At which pressure does the mean nearest-neighbour distance of Cu (fcc) reach 2.511 Å, within 0.001 Å? We answer this with calculations using SCAN in GPAW 26.7.0. The runs are limited to 0, 1.5, 3 and 6 GPa.

We begin with 0 GPa. This gives 2.527 Å. Our value is too high. It is known that pressure usually brings the atoms closer together. This points to 3 GPa as the next setting. With 3 GPa, the value is 2.512 Å. The result agrees with 2.511 Å within the tolerance. The search ends after two runs.